In this exercise we ask at which biaxial strain in the (010) plane the band gap of H4C9N2O (C2/m) reaches 4.04 eV, within 0.01 eV. We answer it with DD-RSH-CAM calculations in the unnamed plane-wave code. Before these calculations, the crystal structures had been relaxed with HSE06+D3. The available settings are limited to -2, -1, 0, +1 and +2 %.

As a starting point we take +1 %, which gives 3.96 eV. That is too low. From one run we cannot tell which way to go, so we try 0 % next. It gives 3.89 eV. Using a linear estimate through the last two points gives about +2.1 %. The nearest setting is +2 %, and there the value is 4.04 eV. That is close enough. The setting +2 % gives 4.04 eV, and the target of 4.04 eV is met after three runs.